**A search over the share of Br replaced by Cl for a desired mean nearest-neighbour distance in MgZnBr4 (single layer)**

This section seeks the share of Br replaced by Cl for which MgZnBr4 (single layer) attains a mean nearest-neighbour distance of 2.59 Å, allowing a deviation of 0.01 Å. The mean nearest-neighbour distance is calculated with PET-OMAD-S using UPET 0.3.1. Runs were possible at 0, 12.5, 75 and 100 % only, and the discussion below is confined to these settings.

At 75 %, the initial calculation yields a value of 2.49 Å. As the value falls short of the target and the direction of change is not yet known, a second run is carried out at 0 %. It gives 2.62 Å.

From the last two runs, a linear estimate gives about 17 %. Of the available settings, 12.5 % lies closest, and it yields 2.57 Å. A linear interpolation between the results for 0 % and 12.5 % suggests that the target of 2.59 Å would be reached at approximately 8 %. These two settings are neighbours, however, and neither yields a result within the tolerance, so the search ends without a match. The closer of them is 12.5 %, with 2.57 Å.